**Adjusting the strain along [100] under uniaxial stress until MgV2O6 (C2/m) has the wanted transverse strain**

At what strain along [100] under uniaxial stress does MgV2O6 (C2/m) reach a transverse strain of -0.106 %, to within 0.020 %? I run PET-MAD-S 1.6 calculations in UPET 0.3.1 to answer that. Keep in mind that the setup allows -1.6, -0.8, +0.8 and +1.6 % and nothing else.

I start at -1.6 % and get 0.180 %. At this point the result is too high, and a crystal that is stretched in one direction usually shrinks across it. That points to -0.8 %, and the run there gives 0.121 %.

Going by a straight line through the last two points, the target lies at about +2.28 %. So I take +1.6 %, the nearest setting, which gives -0.208 %. A straight line through the last two runs reaches the target at about +0.86 %. The nearest setting available is +0.8 %, and it gives -0.111 %. This meets the target -0.106 % within the tolerance, so no further runs are needed.